# Which of the point defects in crystals that contain oxygen has the wanted defect formation energy

I searched 15 point defects in crystals that contain oxygen for a defect formation energy of 7.15 eV, allowing 0.40 eV either way, calculating one candidate at a time with PBEsol in the unnamed plane-wave code.

Each candidate's outward shift of the neighbours is known from earlier calculations and is given in the following table.

```
candidate   crystal structure                                               defect  mean outward shift of neighbours (Å)
SiGe2SnO8                  P1            O vacancy (site 7 of 8), cell of 35 atoms                                  −0.1
ZnGa2O4                spinel                         Ga vacancy, cell of 27 atoms                                   0.2
CaCuO2                 P4/mmm                         Ca vacancy, cell of 31 atoms                                   0.1
Al2Co3GeO8               Imm2  O vacancy (next to 2 Al and 2 Co), cell of 27 atoms                                  −0.1
LaScFeBiO6                 R3            O vacancy (4-fold site), cell of 29 atoms                                   0.0
Mg2Zn5O7                  R3m            O vacancy (site 3 of 7), cell of 41 atoms                                  −0.2
Al2O3                     R3m            O vacancy (site 1 of 3), cell of 34 atoms                                  −0.1
ZrTiGe2O8                Immm                  Ti-on-Zr antisite, cell of 48 atoms                                  −0.1
ZrHf3O8                 P-4m2            O vacancy (site 2 of 4), cell of 47 atoms                                  −0.1
Al3GaO6                    Cm            O vacancy (site 2 of 6), cell of 29 atoms                                  −0.1
ZrTi3O8                    P2           Ti vacancy (site 1 of 3), cell of 23 atoms                                   0.2
Ba2ZrSnO6               Fm-3m                         Sn vacancy, cell of 39 atoms                                   0.1
GeO2                   P3_121                          O vacancy, cell of 26 atoms                                  −0.3
HfTi2NbO8                Cmm2           Ti vacancy (site 2 of 2), cell of 23 atoms                                   0.2
MgZn2O3                P6_3mc                  Zn-on-Mg antisite, cell of 48 atoms                                   0.0
```

For point defects in crystals that contain oxygen, the earlier data suggest a pattern: the outward shift of the neighbours and the defect formation energy mostly rise together. So when I needed a higher defect formation energy, I looked at candidates with a larger outward shift of the neighbours.

The search began with the O vacancy in SiGe2SnO8, which gave a defect formation energy of 3.40 eV. To bring the value up, I turned to a crystal with a larger outward shift of the neighbours. That was the O vacancy in LaScFeBiO6, at 0.0 Å, which gave 4.08 eV. Too low. I picked the Ca vacancy in CaCuO2 next, with a larger outward shift of the neighbours of 0.1 Å, and obtained 7.14 eV. With this result within the tolerance, the search is over after three runs, and this is the crystal I was after.